### Finding the strain along [110] under uniaxial stress that gives Zr3Pd5 (P4/mmm) a chosen mean nearest-neighbour distance

The question here is at which strain along [110] under uniaxial stress the mean nearest-neighbour distance of Zr3Pd5 (P4/mmm) reaches 2.7571 Å, within 0.0009 Å. I answered it with PBEsol calculations in VASP. Runs are possible only at the following settings: 0, +0.75, +1.5 and +2.25 %.

At +0.75 %, the first run gives 2.7686 Å.

The first result is too high. It is not yet clear which way to go. To find out, a run at +2.25 % follows. It gives 2.7568 Å.

The target of 2.7571 Å is met within the tolerance. The search took two runs.